**Candidates among crystals of three elements for a required minimum direct gap**

A minimum direct gap of 1.48 eV, to within 0.20 eV, is sought among 15 crystals of three elements. One candidate at a time is calculated with PBEsol in GPAW. The crystal structures were relaxed beforehand with PBE. The mean atomic mass of each candidate is already known and is listed below.

| candidate | structure | mean atomic mass (u) |
|---|---|---|
| SnSiO4 | P-42_1m | 35.13 |
| KAlO2 | Fd-3m | 24.52 |
| AlGa5As6 | Cm | 68.76 |
| Ga4B3P7 | Cm | 37.72 |
| TiSO5 | Pnma | 22.85 |
| Li2CO3 | P6_3/m | 12.31 |
| Sc3AlN4 | Cmmm | 27.23 |
| MgCd2Se3 | P3m1 | 81.01 |
| Cd2SeS | P6_3mc | 83.96 |
| Al2GaP3 | P3m1 | 36.10 |
| Si2GeN4 | Pm | 26.40 |
| Li2CO3 | C2/c | 12.31 |
| Zn7CdS8 | P3m1 | 51.66 |
| RbIO4 | F-43m | 46.06 |
| SrPbTe2 | R-3m | 137.50 |

Among crystals of three elements, those with a higher mean atomic mass have mostly been found to have a smaller minimum direct gap. The choice is guided accordingly.

A first calculation is made for Si2GeN4, giving 3.62 eV. The value exceeds the target. Next, MgCd2Se3 is chosen for its higher mean atomic mass (81.01 u), and 0.83 eV is obtained. A straight line through the last two results puts the target at a mean atomic mass of about 68.29 u. Of the candidates left, AlGa5As6 comes nearest, at 68.76 u. It gives 0.34 eV. For AlGa5As6, the rule of thumb fails, as the result departs from the target. Other factors besides the mean atomic mass must play a part, and the search proceeds. Since the result is too low, a lower mean atomic mass is required. The candidate RbIO4 (46.06 u) gives 2.54 eV. A straight line through the last two results puts the target at a mean atomic mass of about 57.00 u. Of the remaining candidates, Zn7CdS8 comes nearest (51.66 u) and gives 1.42 eV. The search is ended here, since this crystal is the one sought. It was found after five runs.